**HgTe (zinc blende): the share of Hg replaced by Mg required for a given transverse speed of sound**

The question was at which share of Hg replaced by Mg the transverse speed of sound of HgTe (zinc blende) reaches 1.764 km/s, within 0.020 km/s. It was answered by calculations with PBEsol in Quantum ESPRESSO. Runs can only be carried out at the following settings: 0, 25, 50, 75 and 100 %.

A first run was made at 0 % and gave 1.327 km/s. Since the first run already used an extreme setting and its value came out too low, the search could only continue in one direction. The next run was made at 25 %, which gave 1.361 km/s. The step brought the value closer, but not close enough, so 75 % was tried next, further in the same direction. It gave 1.575 km/s. This moved toward the target but not far enough, and the next run was made further on, at 100 %. It gave 1.759 km/s. This agrees with the target of 1.764 km/s within the tolerance. In total, four runs were made.